Search over biaxial strain in the (100) plane for a chosen minimum direct gap of WMoTe2S2 (Cm)

For WMoTe2S2 (Cm), the biaxial strain in the (100) plane is varied until the minimum direct gap reaches 1.12 eV within 0.01 eV. Each run is an r2SCAN calculation in GPAW. The geometries come from an earlier relaxation with r2SCAN+D3(BJ). At present, the runs are limited to -0.75, 0, +0.75 and +1.5 %.

The first run, at 0 %, gives 1.25 eV. At this point the value is too high. To find out which way to go, a run at +0.75 % is added, and it gives 1.19 eV.

By a linear estimate from the last two runs, the target lies at about +1.62 %. Running at +1.5 %, the nearest available setting, gives 1.12 eV. That result is close enough to 1.12 eV, and the search stops after three runs.